Search among crystals that contain magnesium for a given band gap

Which of 10 crystals that contain magnesium has a band gap of 1.804 eV, within 0.200 eV? The band gap is calculated for one candidate at a time with r2SCAN in VASP.

Values of the formation energy from earlier calculations are given for each candidate in the table below.

| candidate | formation energy (eV/atom) |
|---|---|
| MgBeCd2S4 (P3m1) | −1.0126 |
| Mg2TiO4 (I-42d) | −3.1029 |
| MgSnO2 (Pmmn) | −1.8587 |
| MgZnO2 (Pmc2_1) | −2.2990 |
| Mg2ZnCd2HgO6 (Cm) | −1.6529 |
| Mg3Zn3TeSe3S2 (Pm) | −1.1116 |
| MgSc2Se4 (spinel) | −1.8420 |
| MgZnCd3Te5 (Cm) | −0.6560 |
| Mg3Zn (P6_3/mmc) | −0.0385 |
| MgHf2O5 (Cmcm) | −3.6662 |

For crystals that contain magnesium, earlier calculations indicate that the band gap is mostly smaller where the formation energy is higher. The selection of candidates follows this trend. MgHf2O5 is taken first. Its band gap is 5.512 eV. The result exceeds the target. The next candidate is therefore Mg3Zn3TeSe3S2, whose formation energy is higher at −1.1116 eV/atom, and it yields 1.731 eV. This crystal meets the target within the tolerance and is the one sought, found after two runs.